At which strain along [110] under uniaxial stress does the mean nearest-neighbour distance of YN (rock salt) reach 2.4200 Å, within 0.0020 Å? This section answers the question with PBE calculations in GPAW. Calculations are available only at -4.5, -3, -1.5 and 0 %.

The first run, at 0 %, gives 2.4481 Å.

It is known that stretching a crystal usually moves its atoms apart. Given a result that is too high, the search continued with -3 %, which gave 2.4193 Å.

The result is close enough to 2.4200 Å to lie within the tolerance, so the search stops here.

The runs, interpolated, suggest that exactly 2.4200 Å corresponds to about -2.93 %.